I sought the share of O replaced by N at which the gap between filled and empty levels of AlGaO3 (Cm) reaches −0.044 eV within 0.200 eV, using PBEsol calculations in VASP. Calculations can be carried out only at the following settings: 0, 5.56, 8.33 and 16.67 %.

The first run, at 5.56 %, gave 0.989 eV. With the result above the target and no direction yet known, I tried 16.67 % next, which gave 0.000 eV. The result agrees with the target within the tolerance, and the search was complete after two runs.